Finding the biaxial strain in the (001) plane that gives LaAlO3 (Imma) a chosen mean nearest-neighbour distance

Using VASP 6.6.1 with PBEsol, we search for the biaxial strain in the (001) plane at which LaAlO3 (Imma) reaches a mean nearest-neighbour distance of 1.986 Å, within 0.001 Å. Calculations are available only at the following settings: -3, -2, -1 and 0 %.

We start at 0 % and obtain 2.010 Å. The value so far is too high. Since stretching a crystal usually moves its atoms apart, the next setting should lie on the side this indicates, so we try -1 %. It gives 2.002 Å. If we draw a straight line through the last two results, it meets the target near -3.0 %. We run at -3 %, the closest setting available, and obtain 1.987 Å. With this, the target of 1.986 Å is met within the tolerance, and the search is complete.